### Target volume per atom of HfGa2Ag (P4/mmm): scan over biaxial strain in the (001) plane

This search looked for the biaxial strain in the (001) plane at which HfGa2Ag (P4/mmm) had a volume per atom of 17.57 Å³, within 0.05 Å³. All runs used r2SCAN in VASP. The available settings were -3, -1.5, 0, +1.5 and +3 %, and no runs were made at other values.

Starting at 0 %, the calculation returned 17.09 Å³. So far the value had been too low. It is established that stretching a crystal usually gives it more volume, so +1.5 % was chosen for the next run, and it gave 17.38 Å³. A straight line through the last two runs reached the target at about +2.5 %. The nearest available setting was +3 %, which gave 17.59 Å³. This was close enough to the target, and we stopped the search at that point.